Exercise: matching a mean nearest-neighbour distance within a set of crystals of space group P3m1 that contain carbon

We are given 8 crystals of space group P3m1 that contain carbon and need one with a mean nearest-neighbour distance of 2.231 Å, to within 0.010 Å. Candidates are calculated one by one using PBE in GPAW.

Already available for each candidate is its mean atomic mass, as listed here.

```
candidate   mean atomic mass (u)
TaGeSnC                     96.1
Nb4Mo2C3N3                  53.5
Si2Ge3C                     47.7
TaSiC2                      58.3
NbCrCN                      42.7
TaGaGeC                     83.8
SiSnC4                      32.5
Ge3Pb2C3                    83.5
```

Earlier results for crystals of space group P3m1 that contain carbon show that those with a higher mean atomic mass mostly have a larger mean nearest-neighbour distance. This guides the choice of the next candidate.

The first candidate is SiSnC4, whose mean nearest-neighbour distance comes out as 1.757 Å.

Too low, then. Next is TaGaGeC, whose mean atomic mass of 83.8 u is higher, and it yields 2.219 Å.

As the value falls short of the target, the next candidate should have a higher mean atomic mass. This is TaGeSnC, at 96.1 u, which gives 2.232 Å.

This is the crystal we were looking for, so the search ends.